# Finding the pressure that gives GaAlN2 (P4/mmm) a chosen isotopically pure lattice thermal conductivity at 300 K

Our question concerns GaAlN2 (P4/mmm): which pressure yields an isotopically pure lattice thermal conductivity at 300 K of 25.66 W/(m K) within 1.00 W/(m K)? We proceed by running PET-OMat-S calculations in UPET. Calculations are available only at 0, 5, 10 and 20 GPa, so the answer has to be one of these settings.

We begin at 0 GPa and obtain 18.28 W/(m K). Too low at the outermost setting: the remaining candidates all lie on one side. Moving to 5 GPa, we obtain 25.34 W/(m K). This is within the tolerance, so the search ends here.